We searched 13 crystals that contain bromine for a crystal whose band gap equals 2.1 eV to within 0.1 eV, calculating one candidate at a time with TPSS in Quantum ESPRESSO 7.5. Prior to these calculations, the structures were relaxed with r2SCAN.

The table below lists the mean atomic mass, known in advance for each candidate.

| candidate | structure | mean atomic mass (u) |
|---|---|---|
| Ca4IBr7 | Cm | 71 |
| LaBr3 | P6_3/m | 95 |
| CaBr2 | Pnnm | 67 |
| CaBrCl | P2/m | 52 |
| Cs3CoBr5 | I4/mcm | 95 |
| CaBr2 | fluorite | 67 |
| Cs3CdBr5 | I4/mcm | 101 |
| NaBBr4 | Cmcm | 59 |
| Cs2Cd2Br3Cl3 | R-3m | 84 |
| NaAgBr2 | P3m1 | 73 |
| Sr2IBr2Cl | P3m1 | 83 |
| Cs2ZrI3Br3 | R3m | 109 |
| Cs3MnBr5 | I4/mcm | 95 |

Among crystals that contain bromine, earlier results showed that the band gap was mostly smaller where the mean atomic mass was higher, and candidates were chosen accordingly.

For CaBr2 (Pnnm), the first crystal calculated, the result was 4.9 eV. The next candidate, Cs2ZrI3Br3, was chosen for its higher mean atomic mass of 109 u, because the previous value was too high. It gave 2.1 eV. This crystal met the requirement, and the search ended after two runs.